Tuning the density of Al10WMo (P312) by biaxial strain in the (0001) plane

To find out which biaxial strain in the (0001) plane brought the density of Al10WMo (P312) to 5.17 g/cm³ (within 0.02 g/cm³), I did a series of calculations in VASP with PBEsol. Runs were possible at -2, -1, 0, +1 and +2 % and at no other settings.

My first run was at +2 %. It gave 4.86 g/cm³. The result so far was too low, and stretching a crystal usually lowers its density. That pointed to +1 % as the next setting, which gave 4.94 g/cm³. From a linear estimate based on the last two runs, the target lay at about -1.9 %. I used -2 %, the nearest setting available, and got 5.18 g/cm³. Since that was close enough to 5.17 g/cm³, no further runs were needed.